**Search among crystals that contain bismuth for a specified value of the effective electron mass**

An effective electron mass of 1.287 mₑ, within 0.050 mₑ, is sought among 8 crystals that contain bismuth. For this purpose, the candidates are calculated individually with SIESTA 5.4.2 at the PBEsol+U level. All calculations were performed on structures previously relaxed with PBE.

The candidates are listed below together with their band gap, taken from earlier calculations.

| candidate | band gap (eV) |
|---|---|
| KTi2BiO6 (C2/m) | 2.704 |
| KZr2BiO6 (C2/m) | 2.974 |
| LaTiBiO6 (P312) | 1.569 |
| NaZrTiBiO6 (Cm) | 3.268 |
| NaZr2BiO6 (C2/m) | 3.269 |
| KHf2BiO6 (C2/m) | 3.021 |
| BiFeO3 (R3c) | 2.135 |
| KSn2BiO6 (C2/m) | 1.832 |

In earlier results for crystals that contain bismuth, the band gap and the effective electron mass mostly increase together. This relation, limited to crystals that contain bismuth, served as a guide in the search.

Starting with KZr2BiO6, a value of 1.232 mₑ is obtained.

With the result below the target, KHf2BiO6 is selected next for its larger band gap of 3.021 eV. This yields 1.259 mₑ.

As this value lies within the tolerance of the target, the search among the crystals was concluded with this candidate.